Among 14 crystals of space group C2, which one has a density of 9.9 g/cm³ to within 0.3 g/cm³? I find out by calculating candidates one by one with PET-OMAD-S, in UPET. Known beforehand is the mean atomic mass of each candidate. It is listed here.

| candidate | mean atomic mass (u) |
|---|---|
| ZrHf2Si2SnO12 | 45.28 |
| AlGaAg2Se2S2 | 66.81 |
| Ga6SbAs2P3 | 65.24 |
| HfTi | 113.18 |
| TaSi5Ge6 | 63.10 |
| W2MoSi4Ge2 | 80.14 |
| Ti2TaAl2W3 | 110.27 |
| Li2Al2TeSe3 | 54.04 |
| TaAl2W3Mo2 | 122.29 |
| Al3InAs2P2 | 50.94 |
| Sc4Te3Se3 | 79.95 |
| Ta2Nb2Bi3As | 156.20 |
| ZnCu4HgSi2Se8 | 75.51 |
| MgZn3Se2S2 | 55.31 |

Among crystals of space group C2, a higher mean atomic mass has mostly gone with a higher density in earlier results. I let this guide which candidate to try. For Ta2Nb2Bi3As, the first candidate, the result is 12.3 g/cm³. Too high. I therefore pick HfTi, whose mean atomic mass is lower at 113.18 u, and obtain 9.8 g/cm³. This is the crystal I was looking for.